Target: a minimum direct gap of 0.95 eV, within 0.08 eV, from a pool of 9 crystals of space group I-42d. Each run covers one candidate, using HSE06@PBE in GPAW. Before these calculations, the crystal structures were relaxed with PBE.

Each candidate's mean atomic mass is known beforehand and given below.

```
candidate  mean atomic mass (u)
SnSe2                     92.22
ZrSe2                     83.06
SnO2                      50.24
MgSiAs2                   50.56
GaAgTe2                  108.20
GeSiC2                    31.18
SnS2                      60.94
LiGaS2                    35.20
LiBO2                     12.44
```

The choice is guided by earlier results for crystals of space group I-42d: where the mean atomic mass is higher, the minimum direct gap is mostly smaller.

For SnO2, the first candidate, the result is 3.79 eV. With the result too high, we turn to ZrSe2, which has a higher mean atomic mass (83.06 u). Result: 3.03 eV. Above target, so we choose a higher mean atomic mass. GaAgTe2 (108.20 u) gives 0.91 eV. The search is therefore over: this crystal meets 0.95 eV.